### Search for the strain along [001] under uniaxial stress that gives HfNi2Si2 (I4/mmm) a target volume per atom

At which strain along [001] under uniaxial stress does HfNi2Si2 (I4/mmm) have a volume per atom of 13.58 Å³? A deviation of up to 0.01 Å³ is accepted. The search uses MACE-MPA-0 calculations run in MACE 0.3.16. The set of accessible settings is limited to -2, -1, 0, +1 and +2 %.

The first setting is −1 %. It yields 13.61 Å³. The current value is too high. It is known that stretching a crystal usually gives it more volume. The next setting is chosen on that basis. The run uses −2 %. It gives 13.58 Å³. This matches the target of 13.58 Å³ closely enough. The search ends.